The task is to locate the pressure for which the band gap of H4SeCN2 (P2_12_12) equals 4.54 eV, with a tolerance of 0.05 eV. All runs use DD-r2SCANH in VASP. Structural relaxation preceded the calculations and was carried out with HSE06+D3. Because the runs were restricted to 0, 1, 2 and 3 GPa, intermediate settings are not considered here.

A first calculation is made at 1 GPa and gives 4.87 eV. This is above the target, and a single run does not show in which direction to move, so a second run is made at 0 GPa. It gives 5.42 eV. Drawing a straight line through the two most recent results puts the target near 1.6 GPa. The closest setting that can be used, 2 GPa, yields 4.55 eV. With this value inside the tolerance, no further runs are needed.